At which strain along [001] under uniaxial stress does the transverse strain of Ga2AsP (Cm) come to −0.5 %, within 0.1 %? This was answered with MACE-MPA-0 calculations in MACE. Runs were possible only at -1.6, -0.8, +0.8 and +1.6 %.

The first run, at −0.8 %, gave 0.3 %. The last value came out too high. As a crystal that is stretched in one direction usually shrinks across it, the appropriate side was clear, and +0.8 % produced −0.2 %.

A straight line through the last two runs reached the target at about +1.76 %. The nearest available setting, +1.6 %, gave −0.5 %. This was within the tolerance, and the search for −0.5 % ended after three runs.